A crystal is sought among 9 crystals of three elements whose band gap lies within 0.1 eV of 5.4 eV. The candidates are calculated in turn with ωB97X, run in VASP. All calculations used structures previously relaxed with HSE06. The following table gives the known mean atomic mass of every candidate.

```
candidate         mean atomic mass (u)
Na3PSe4 (I-43m)                     52
CdHgS2 (R3m)                        94
Mg4Se3O (Pm-3m)                     44
Sc2CdO4 (R3m)                       38
MgSc2O4 (R3m)                       25
Sc2ZnO4 (R3m)                       31
Na3SbSe4 (I-43m)                    63
Na3AsSe4 (I-43m)                    57
Mg4SeO3 (Pm-3m)                     28
```

For crystals of three elements, earlier results suggest that a higher mean atomic mass usually comes with a smaller band gap, so the choice follows that trend. First, Mg4Se3O is calculated, with a band gap of 7.1 eV. The value is too high. Moving to a higher mean atomic mass, we calculate Na3SbSe4, whose mean atomic mass is 63 u, and obtain 6.7 eV. This is too high, so a crystal with a higher mean atomic mass is taken next: CdHgS2, with 94 u. It gives 5.4 eV. Since this value is within the tolerance of the target, the crystal is the one sought, found after three runs.